**Candidates for a given mean nearest-neighbour distance from crystals of space group P-3m1**

This search covers 13 crystals of space group P-3m1. The target is a mean nearest-neighbour distance of 1.96 Å, within 0.05 Å. r2SCAN calculations in VASP are run for one candidate at a time.

Each candidate's mean atomic mass is already known. The table below shows these values.

| candidate | mean atomic mass (u) |
|---|---|
| YAl2BiO6 | 44.8 |
| SnSiO4 | 35.1 |
| GeSn2Te2Se | 107.4 |
| RbAu3Se2 | 139.1 |
| Zr2TaC3 | 66.6 |
| Bi2SbTe3 | 153.8 |
| Nb4Cr2C3 | 56.8 |
| ZnSn2Te3 | 114.3 |
| Mg3Sb2 | 63.3 |
| Mg3As2 | 44.6 |
| La2Te2S | 113.0 |
| ZrV2N3 | 39.2 |
| InAg | 111.3 |

The choice of candidates follows a trend seen in earlier results for crystals of space group P-3m1. In these, a higher mean atomic mass usually comes with a larger mean nearest-neighbour distance.

First, SnSiO4 is calculated. The result is 1.73 Å. This is too low. A crystal with a higher mean atomic mass is next: Nb4Cr2C3, with 56.8 u. It gives 2.11 Å. A straight line through the last two results puts the target at a mean atomic mass of about 48.2 u. Of the crystals left, YAl2BiO6 comes nearest with 44.8 u, and it gives 1.94 Å. This crystal meets the requirement. The search ends after three runs.